## A target lattice parameter c: choosing among crystals with the wurtzite structure

Which of 8 crystals with the wurtzite structure has a lattice parameter c of 5.4404 Å, within 0.0900 Å? We calculate the lattice parameter c for one candidate at a time, with vdW-DF-C09 in SIESTA 5.4.2.

We already have the mean atomic mass for all of them, as listed below.

| candidate | mean atomic mass (u) |
|---|---|
| GaSb | 95.74 |
| GaAs | 72.32 |
| GaN | 41.87 |
| BN | 12.41 |
| InN | 64.41 |
| InSb | 118.29 |
| AlN | 20.49 |
| CdSe | 95.69 |

Among crystals with the wurtzite structure, a higher mean atomic mass mostly goes with a larger lattice parameter c, according to earlier results. This helps us choose.

The first candidate is CdSe, with a lattice parameter c of 6.9952 Å. That is too high, so the next crystal should have a lower mean atomic mass: GaN, with 41.87 u. It gives 5.2249 Å. This lies below the target. A crystal with a higher mean atomic mass comes next, namely InN (64.41 u), and the result is 5.7784 Å. Here the search finds nothing. Going by the results and by the rule that guided the search, the mean atomic mass of the wanted crystal should lie between 41.87 u and 64.41 u. No untried candidate has a mean atomic mass in that range. Of all results, the one for GaN came closest, at 5.2249 Å.